Among 8 crystals of space group Amm2 that contain boron, we look for one whose maximum zone-centre phonon frequency without LO shift equals 844.36 cm⁻¹, within 30.00 cm⁻¹, calculating one candidate after another with SevenNet-l3i5 in SevenNet 0.13.0. The table below collects the bulk modulus of the candidates from earlier calculations.

| candidate | bulk modulus (GPa) |
|---|---|
| RbB3C5 | 84.89 |
| CoNiB2 | 286.17 |
| Fe2CoNi3B6 | 253.65 |
| FeCoB2 | 278.02 |
| Fe3OsB8 | 243.80 |
| KB3C5 | 86.19 |
| MnCoB2 | 304.29 |
| Ru3OsB8 | 257.58 |

The search draws on earlier results for crystals of space group Amm2 that contain boron, which show that a higher bulk modulus mostly comes with a lower maximum zone-centre phonon frequency without LO shift. The first candidate is Ru3OsB8, with a maximum zone-centre phonon frequency without LO shift of 780.94 cm⁻¹. Too low, so we turn to Fe3OsB8, whose bulk modulus of 243.80 GPa is lower. It gives 824.57 cm⁻¹. This crystal matches the target of 844.36 cm⁻¹, so no further candidate is needed.